For TiWO5 (Pmn2_1), a minimum direct gap of 2.79 eV is wanted, within 0.04 eV. The thickness of a film with (100) faces that gives it is found from r2SCAN calculations in the unnamed plane-wave code. A separate method, PBE, was used earlier to relax the structures. Only the settings 3.8, 5.7, 7.6 and 9.5 Å are available for runs.

The first run is made at 3.8 Å. It gives 3.06 eV. Too high a value was returned by the first run. That run had been made at an extreme setting. For this reason the remaining candidates all lie on one side, and 5.7 Å is taken next. The result is 2.81 eV. The tolerance is met, so no further runs are needed.